This report tracks a search: we vary the strain along [0001] under uniaxial stress for WN (WC type) until its density reaches 15.96 g/cm³ within 0.01 g/cm³, calculating with PBEsol in VASP 6.6.1. We restrict the search to 0, +1.5, +3 and +4.5 %, since the setup allows runs at these settings only.

The first run, at 0 %, gives 16.26 g/cm³. The last run leaves the value too high. It is known that stretching a crystal usually lowers its density. Accordingly, the next run takes +3 %, giving 16.08 g/cm³. A straight line through the last two runs reaches the target at about +5.0 %. The nearest available setting is +4.5 %, and it gives 15.97 g/cm³. The run at +4.5 % gives 15.97 g/cm³ and meets the target of 15.96 g/cm³. The search takes three runs.